## InBN2 (P-4m2): finding the right biaxial strain in the (001) plane for a target mean nearest-neighbour distance

Take InBN2 (P-4m2). Which biaxial strain in the (001) plane gives it a mean nearest-neighbour distance of 1.7596 Å, to within 0.0010 Å? We'll find out by running r2SCAN in VASP. The choices are -3, -2, -1 and 0 %. Those are the only settings we can run.

We start at 0 %. That gives 1.7846 Å. Our value is too high. Because stretching a crystal usually moves its atoms apart, the next step is −2 %. It gives 1.7679 Å. A linear estimate from the last two runs says about −3.0 %. Closest available is −3 %. It gives 1.7595 Å. That is close enough to 1.7596 Å. The search is done after three runs.

Here are all the runs, in the order we made them.

| strain (%) | mean nearest-neighbour distance (Å) |
|---|---|
| 0 | 1.7846 |
| −2 | 1.7679 |
| −3 | 1.7595 |